Tuning the density of Ti3IrSi4 (Pm) by biaxial strain in the (001) plane

At what biaxial strain in the (001) plane does Ti3IrSi4 (Pm) have a density of 6.523 g/cm³, within 0.005 g/cm³? PBEsol runs in VASP are used to find out. The available settings are -1, -0.5, 0, +0.5 and +1 %, and nothing in between can be run.

Starting at 0 % yields 6.578 g/cm³.

Because stretching a crystal usually lowers its density, a value that is too high calls for a move toward +1 %. There the result is 6.524 g/cm³. This lies within the tolerance. Done in two runs.